We have 13 crystals that contain indium and want one with a band gap of 0.96 eV, allowing 0.03 eV. Calculations with HSE06@PBE in GPAW are made for one candidate at a time. Before these calculations, the structures were relaxed with a different method, PBE+D3(BJ).

Before any calculation, we already know the mean atomic mass of each candidate, as listed below.

```
candidate,mean atomic mass (u)
GaInSe2 (C2/m),85.6
AlGa4In3Te8 (P3m1),104.4
GaIn3Se4 (Pm),91.3
Ga3In3Te2Se4 (Cm),93.7
GaIn3Te4 (Cm),115.6
In6Te2SeS3 (Cm),93.3
GaInTe2 (P3m1),109.9
NbInP2Br2 (Pm),71.6
Ga2In2TeS3 (Cm),74.1
Ga3In9TeSe6S5 (P31m),83.5
InSbS3 (R3m),66.6
GaIn5Te2Se4 (Cm),101.2
InSbPN (P3m1),70.4
```

A useful guide comes from earlier results for crystals that contain indium. Those with a higher mean atomic mass mostly have a smaller band gap, so we pick candidates with this in mind.

The search opens with Ga2In2TeS3. Its band gap is 1.34 eV. The result is above the target. We therefore try GaIn3Se4, with a higher mean atomic mass of 91.3 u, and obtain 0.95 eV. That is close enough to the target of 0.96 eV, so this crystal is our answer.